Calculations with r2SCAN+D3(BJ) in VASP were used to determine the pressure at which the density of ZrTiS4 (P-3m1) reaches 3.59 g/cm³, within 0.01 g/cm³. No settings other than 0, 0.5, 1, 1.5 and 2 GPa were considered in the calculations.

At 0 GPa, the first run yields 3.54 g/cm³.
The next run used 1 GPa, which gave 3.64 g/cm³. This setting was chosen on the side indicated by physics, since pressure raises the density and the preceding value was too low.
The target is estimated at about 0.50 GPa by a straight line through the two latest runs. The nearest setting that can be used is 0.5 GPa, and it gives 3.59 g/cm³.
The target 3.59 g/cm³ is thereby reached within the tolerance, and no further runs were made.